## Selecting from crystals of three elements by refractive index

Among 13 crystals of three elements, one with a refractive index of 2.306 is sought. The tolerance is 0.040. Candidates are calculated one after another with PBE in Quantum ESPRESSO 7.5.

For each candidate, the band gap is already known from previous calculations. The table collects these values.

| candidate | structure | band gap (eV) |
|---|---|---|
| HfSi3O8 | C2/m | 3.50 |
| ScAlN2 | P-4m2 | 2.18 |
| CdPb3F8 | Pm-3m | 4.12 |
| Mg2PCl | P3m1 | 1.80 |
| Rb2HfF6 | P-3m1 | 7.06 |
| MgCdTe2 | P-4m2 | 1.37 |
| CsCaBr3 | P6_3/mmc | 4.20 |
| RbBF4 | P4/mbm | 5.97 |
| MgZn3O4 | Pm-3m | 1.04 |
| InPS4 | I-4 | 2.33 |
| Cs2GeCl6 | Fm-3m | 2.17 |
| ZrSiO4 | F-43m | 4.91 |
| Y3InN4 | C2/m | 1.08 |

The choice of candidates is guided by earlier results. For crystals of three elements, those with a larger band gap mostly have a lower refractive index.

The first candidate is ScAlN2. Its refractive index comes out as 2.429.

This result is too high. A crystal with a larger band gap is therefore next. This is InPS4, with a band gap of 2.33 eV. It gives 2.323.

The target of 2.306 is reached within the tolerance. This crystal is the answer, found after two runs.